This brief records a search for the strain along [100] under uniaxial stress that brings the band gap of HfI2F2 (Cmmm) to 2.73 eV, to within 0.01 eV, using HSE06@PBE as implemented in GPAW. The structures used here are those obtained from an earlier relaxation with PBE+D3(BJ). Results can be obtained at -0.8, 0, +0.8 and +1.6 %. Intermediate or additional settings are not available.

The run at +1.6 % returns 2.82 eV. An extreme setting was used for the first run, and the resulting value exceeded the target. The remaining settings all lie on one side of it. Of these, +0.8 % came next and gave 2.78 eV. A linear estimate from the last two results places the target near -0.20 %. At 0 %, the closest setting available, the value is 2.73 eV. The target is thereby reached within the tolerance, which ends the search after a total of three runs.